**Selecting from crystals that contain tin by minimum direct gap**

The aim is to find, among 14 crystals that contain tin, a crystal whose minimum direct gap is 1.616 eV within 0.200 eV. Each candidate is calculated in turn with r2SCAN+D3(BJ) in GPAW 26.7.0.

Earlier calculations supply the mean nearest-neighbour distance for all candidates, which are listed here.

```
candidate,mean nearest-neighbour distance (Å)
Sn2SeS3 (P3m1),2.60
GeSnBi4Se8 (Cm),2.82
GeSn3Se4S4 (P-3m1),2.60
SnH9C3I (P2_1/m),1.29
ZnSnTeSe (P-6m2),2.64
PtSnSe2S2 (P2/m),2.47
ZrSnS4 (P3m1),2.56
MgSnO2 (Pm),2.03
SnS2 (I-42d),2.40
Cs2SnF6 (Fm-3m),2.25
GeSnSe3S (Pm),2.54
Sn2Se3S (Pc),2.64
Hf2SnS6 (C2/m),2.52
MgSnO2 (P4mm),2.04
```

Among crystals that contain tin, a larger mean nearest-neighbour distance mostly goes with a smaller minimum direct gap, according to earlier results. The choice of candidate follows this. Calculated first, Cs2SnF6 gives a minimum direct gap of 6.904 eV. That lies above the target. Choosing a larger mean nearest-neighbour distance leads to GeSnBi4Se8, at 2.82 Å, which gives 0.186 eV. Since the value is too low, Hf2SnS6 follows, with its smaller mean nearest-neighbour distance of 2.52 Å. The result is 1.712 eV. This crystal meets the target within the tolerance, which ends the search.